# Finding the share of Zr replaced by Sc at which ZrB2 (P6/mmm) reaches a target longitudinal speed of sound

To locate the share of Zr replaced by Sc at which ZrB2 (P6/mmm) attains a longitudinal speed of sound of 10.535 km/s within 0.080 km/s, we performed PBEsol calculations in VASP 6.6.1 at several settings. Only the settings 0, 33.3, 66.7 and 100 % are admissible in the runs, which means that the search proceeds over these values alone.

At 33.3 %, the starting point of the search, the result is 10.064 km/s. The result lies below the target. One run alone does not reveal the direction in which to move, so we try 0 % next and obtain 9.607 km/s.

A straight line through the last two runs reaches the target at about 68 %. The nearest available setting is 66.7 %, and there the calculation gives 10.574 km/s. The target of 10.535 km/s is thus met within the tolerance, which concludes the search.

All calculations made in the course of this search appear in the table below, in the order in which they were run.

| share replaced (%) | longitudinal speed of sound (km/s) |
|---|---|
| 33.3 | 10.064 |
| 0 | 9.607 |
| 66.7 | 10.574 |